The aim is to find which of 9 films with (110) faces has an electron affinity of 4.35 eV, to within 0.03 eV. The electron affinity is calculated for one candidate at a time with WC in GPAW. The crystal structures were relaxed beforehand with PBEsol, a different method from the one used for the values here. The candidates and their band gap, as obtained in earlier calculations, are tabulated below.

```
candidate       crystal structure                     film  band gap (eV)
TlI(110)                        –  15 Å, Tl at the surface            1.4
Zr3Hf2O10(110)                  –   7 Å, Hf at the surface            3.3
BN(110)               zinc blende                   10.2 Å            2.4
BP(110)               zinc blende                   14.4 Å            0.4
CdS(110)              zinc blende                   14.4 Å            1.4
In2Tl3I5(110)                   –  15 Å, In at the surface            0.9
InCuSe2(110)                I-42d                    6.1 Å            0.7
HgSe(110)                       –   9 Å, Se at the surface            0.6
InTe(110)                    C2/m                   12.4 Å            0.2
```

In earlier work on films with (110) faces, those with a larger band gap were mostly found to have a smaller electron affinity. Candidates are picked with this in mind. A first calculation, for Zr3Hf2O10(110), returns 2.77 eV. This is too low, so a crystal with a smaller band gap comes next: InCuSe2(110), whose band gap is 0.7 eV. It gives 4.30 eV. A straight line through the two most recent results gives an estimated band gap of 0.6 eV for the target. HgSe(110), whose band gap of 0.6 eV is the nearest available, gives 4.73 eV. On the basis of the search rule and the values obtained, the required band gap lies between 0.6 eV and 0.7 eV. None of the candidates not yet calculated has a band gap in this interval, and the search therefore stops here. The nearest value obtained was 4.30 eV, for InCuSe2(110).